The aim here is a volume per atom of 30.6 Å³ for AlGa2InSb4 (R3m), accurate to 0.1 Å³, and the setting to vary is the biaxial strain in the (11-20) plane. All runs use PET-OMAD-S in UPET 0.3.1. It is worth stating the constraint explicitly: the only settings available for runs are -1, 0, +1 and +2 %.

At 0 %, the starting point, the result is 30.2 Å³.

The value so far is too low. Since stretching a crystal usually gives it more volume, the next setting should lie on the side this indicates, and so we take +1 %, which gives 30.6 Å³.

That lies within the tolerance of the target, so the search ends here.